Target: a maximum zone-centre phonon frequency without LO shift of 265 cm⁻¹ for Mg3Sb2 (P-3m1), within 1 cm⁻¹. The pressure is varied in PBEsol runs with VASP. Runs are possible only at 0, 1, 2, 3 and 4 GPa.

At 0 GPa, the first run gives 246 cm⁻¹. The opening run took the outermost setting and fell short of the target. This leaves a single direction open. Moving to 2 GPa gives 256 cm⁻¹.

From the last two runs, a straight line points to about 3.8 GPa. Running at the nearest setting, 4 GPa, gives 265 cm⁻¹. The result is within tolerance, which ends the search after three runs.